To find which of 13 crystals that contain titanium has a density of states near the Fermi level of 0.680 states/eV per atom within 0.020 states/eV per atom, I calculated the density of states near the Fermi level for one candidate at a time with rev-vdW-DF2 in CP2K 2026.2.

Here are the mean nearest-neighbour distances of the candidates, taken from calculations done before:

```
candidate         mean nearest-neighbour distance (Å)
TiGa5Co (P4/mmm)                                2.531
TiSiC2 (Pmm2)                                   1.789
TiSiC2 (P-6m2)                                  1.914
TiSnTe4 (P3m1)                                  2.901
TiTaVGe3 (Imm2)                                 2.553
HfTiN2 (Pmmn)                                   2.162
TiNbAlC (P-6m2)                                 2.316
Ti4CN2 (I4/mmm)                                 2.079
HfTiNb2N4 (P2/m)                                2.171
Ti2NbMoN4 (P2/m)                                2.128
Ti3Nb (I4/mmm)                                  2.783
TiNi (P2_1/m)                                   2.520
TiSn (P6_3/mmc)                                 2.746
```

What helps in picking candidates is that, for crystals that contain titanium, earlier results mostly pair a larger mean nearest-neighbour distance with a higher density of states near the Fermi level.

I started with TiNbAlC, which gives 0.337 states/eV per atom. Too low. A larger mean nearest-neighbour distance should help, so TiTaVGe3 is next, with a mean nearest-neighbour distance of 2.553 Å, and it gives 0.833 states/eV per atom. Fitting a straight line to the last two results gives a mean nearest-neighbour distance of about 2.480 Å. The remaining candidate closest to that is TiNi (2.520 Å), and it comes out at 0.670 states/eV per atom. So this crystal is the one, found after three runs.